Using LDA in VASP, I searched for the biaxial strain in the (0001) plane that gives ZrTiN2 (P3m1) a volume per atom of 10.488 Å³, within 0.009 Å³. I can give results for -0.5, 0, +0.5 and +1 % only, since these are the settings at which runs are possible.

I start at -0.5 %, which gives 10.315 Å³. So far the result is too low, and stretching a crystal usually gives it more volume. I therefore tried 0 % next and got 10.375 Å³.

A linear estimate gives about +0.94 %. The nearest setting to that is +1 %, where the result is 10.490 Å³. That is close enough to the target of 10.488 Å³, and the search ends here.

All runs mentioned so far are summarized below, in the order they were done.

```
strain (%)  volume per atom (Å³)
-0.5                      10.315
0                         10.375
1                         10.490
```